Which of 10 crystals of four elements has a Debye temperature of 170 K, within 10 K? We calculate the Debye temperature one candidate at a time with PBE in VASP.

From earlier calculations we already know the mean nearest-neighbour distance of each candidate:

```
candidate     structure  mean nearest-neighbour distance (Å)
CaTiSeO2           P3m1                                 2.17
RbPb2PBr2         P-6m2                                 3.19
CsSbH2O4           P2_1                                 1.53
Rb2Na2PBr          P4mm                                 3.11
AlB2PN2           I-4m2                                 1.78
Ga2In3Sb2As3        R3m                                 2.63
K4AgAuSb2          C2/m                                 3.15
YScIn2N4           C2/m                                 2.32
CeNi2SiGe          I4mm                                 2.49
CsRb3H2Br2       I4/mmm                                 3.38
```

For crystals of four elements, earlier results suggest a simple guide: a larger mean nearest-neighbour distance usually comes with a lower Debye temperature.

First up is Ga2In3Sb2As3. Its Debye temperature is 230 K.

That is too high, so the next candidate should have a larger mean nearest-neighbour distance: Rb2Na2PBr, with 3.11 Å. It gives 169 K.

With this result within the tolerance, we have found our crystal after two runs in total.